Which biaxial strain in the (100) plane gives InFe2P (P2_1) a density of 8.012 g/cm³, within 0.009 g/cm³? Runs with PBEsol in VASP 6.6.1 settle the question. Calculations are available only at the following settings: -2.4, -1.6, -0.8 and 0 %.

The search begins at 0 %, with a result of 7.894 g/cm³.

The value so far is too low. Since stretching a crystal usually lowers its density, the next run uses -1.6 %, which gives 8.015 g/cm³. The value falls inside the tolerance around the target, 8.012 g/cm³, and the search ends.